Picking out one of the crystals that contain gallium by its Debye temperature

We are looking for a crystal among 12 crystals that contain gallium whose Debye temperature is 288.96 K to within 10.00 K. The Debye temperature is calculated for one candidate after another, using PET-OMAD-S in UPET.

For each candidate we already know the mean atomic mass, as the following table shows.

```json
[
  {"candidate": "AlGa2In2Sb5", "structure": "C222", "mean atomic mass (u)": 100},
  {"candidate": "Sc3Ga3In2N8", "structure": "Pm", "mean atomic mass (u)": 43},
  {"candidate": "Al3GaIn4N8", "structure": "P3m1", "mean atomic mass (u)": 45},
  {"candidate": "MgZrGaRu", "structure": "F-43m", "mean atomic mass (u)": 72},
  {"candidate": "Sc3GaN4", "structure": "I4/mmm", "mean atomic mass (u)": 33},
  {"candidate": "SrGa2Ag3", "structure": "P6/mmm", "mean atomic mass (u)": 92},
  {"candidate": "Al2Ga4As3P3", "structure": "C2", "mean atomic mass (u)": 54},
  {"candidate": "GaCd2AgSe4", "structure": "I-42m", "mean atomic mass (u)": 90},
  {"candidate": "Ga5AsP2N2", "structure": "R3m", "mean atomic mass (u)": 51},
  {"candidate": "YGa2N3", "structure": "P-3m1", "mean atomic mass (u)": 45},
  {"candidate": "Al3GaSb2AsP", "structure": "Pm", "mean atomic mass (u)": 63},
  {"candidate": "Ga2In3AsP4", "structure": "R3m", "mean atomic mass (u)": 68}
]
```

A useful guide here comes from earlier results for crystals that contain gallium. In these, a higher mean atomic mass is mostly found together with a lower Debye temperature, and we chose candidates accordingly.

First we calculate Sc3Ga3In2N8, which gives 435.72 K.

Since we are above the target, we look for a higher mean atomic mass. For Al3GaSb2AsP it is 63 u, and the result is 314.39 K.

The last two results define a straight line, which meets the target at a mean atomic mass of about 67 u. Of the remaining candidates, Ga2In3AsP4 with 68 u is nearest to this, and it gives 301.55 K.

A linear estimate from the last two results points to a mean atomic mass of roughly 73 u. Among the crystals not yet calculated, MgZrGaRu is nearest at 72 u, and we obtain 291.51 K.

With this result the crystal meets the requirement, and the search stops.